Finding the share of Ga replaced by Al that gives Ga3SbAs2 (P3m1) the wanted density

The question addressed here is at which share of Ga replaced by Al the density of Ga3SbAs2 (P3m1) reaches 4.14 g/cm³, within 0.07 g/cm³, and calculations with VASP 6.6.1 at the PBEsol level are used to answer it. Calculations are available only at 0, 33.3, 50, 83.3 and 100 %, so the answer has to be drawn from these settings.

Starting at 0 %, one obtains 5.40 g/cm³.

A value that is too high at the very end of the range leaves only the settings on one side to be tried, and the search accordingly moved to 50 %, where the result was 4.64 g/cm³.

Drawing a straight line through the last two points suggests roughly 83 %, so the run is made at the nearest setting, 83.3 %, which yields 4.15 g/cm³.

This lies within the tolerance, and the search ended there.